## Finding the biaxial strain in the (0001) plane that gives BaMo6S8 (R-3) a chosen strain normal to the plane

The strain normal to the plane of BaMo6S8 (R-3) is to be brought to 0.621 %, within 0.060 %, by choosing the biaxial strain in the (0001) plane. PBEsol calculations in VASP are used. Runs can be made at -1.6, -0.8, +0.8 and +1.6 % only.

The first run is made at -0.8 %. The result is 0.301 %. The last result was too low. In general, a crystal that is stretched in a plane usually gets thinner across it. This led to -1.6 % as the next setting, with a result of 0.638 %. This is within the tolerance, and the search ended. Between the runs, an interpolation puts exactly 0.621 % at about -1.560 %.